**Which of the crystals that contain silver has the elastic constant C33 we want?**

The search here runs through 14 crystals that contain silver, looking for an elastic constant C33 of 88.53 GPa within 8.00 GPa. Each candidate is calculated in turn with PBEsol, using the unnamed code.

Previous calculations supply the formation energy for all of the candidates, collected here.

| candidate | formation energy (eV/atom) |
|---|---|
| In2Ni3Ag (P-6m2) | -0.046 |
| AlAgHg2S4 (I-42m) | -0.477 |
| Sc2CuAgS4 (I-4) | -1.148 |
| La2Ag17 (R-3m) | -0.092 |
| BeAg2GeS4 (I-4) | -0.462 |
| Cu2AgAu (I4/mmm) | 0.005 |
| TaNbAg2O6 (R3) | -1.948 |
| Li4InAg2Bi (R3m) | -0.345 |
| ScAgS2 (P-42_1m) | -1.251 |
| AgRh3 (P4/mmm) | 0.137 |
| AgPdSn2 (P-3m1) | -0.289 |
| Ti3Co4Ag (R-3m) | -0.284 |
| NiAgRh2 (I4/mmm) | 0.292 |
| AgPdSnSb (P3m1) | -0.262 |

Guided by earlier results for crystals that contain silver, the search relies on the finding that those with a higher formation energy mostly show a higher elastic constant C33.

The first candidate is La2Ag17, and its elastic constant C33 comes out as 158.68 GPa. Too high, then. Next is AlAgHg2S4, whose formation energy of -0.477 eV/atom is lower, and it yields 76.84 GPa. The last two points suggest, along a straight line, a formation energy near -0.422 eV/atom. Among those left, BeAg2GeS4 is closest at -0.462 eV/atom, and its result is 88.46 GPa. This is the crystal the search was looking for, found after three runs.